Selection of crystals that contain arsenic by band gap

Which of 10 crystals that contain arsenic has a band gap of 0.61 eV, within 0.08 eV? The band gap is calculated for one candidate at a time with HSE03 in VASP 6.6.1. Structures had previously been relaxed with r2SCAN.

The table lists the known mean atomic mass of every candidate.

```
candidate	structure	mean atomic mass (u)
Hf3Si3As8	C2	87.1
Ga2In3AsN4	Imm2	61.5
Ga2Sb3AsN4	Imm2	63.6
Mg6Sb3As	R-3m	58.6
AlIn2As2N	I-4m2	70.1
Al3Ga2AsP4	Imm2	41.9
Al6As5P	P3m1	47.3
Al2GaInSbAsP2	Cm	62.1
Ga2B3AsN4	Imm2	30.3
Al2SbAs	R3m	62.7
```

Earlier results for crystals that contain arsenic show that those with a higher mean atomic mass mostly have a smaller band gap, which guides the choice of candidates.

Ga2Sb3AsN4 is taken first and gives 0.00 eV.

To raise the result, Al6As5P, with a lower mean atomic mass of 47.3 u, is calculated next: 2.16 eV.

The last two results, joined by a straight line, point to a mean atomic mass near 59.0 u. Among those left, Mg6Sb3As at 58.6 u is closest, and it gives 0.58 eV.

This crystal meets the criterion, and the search concludes after three runs.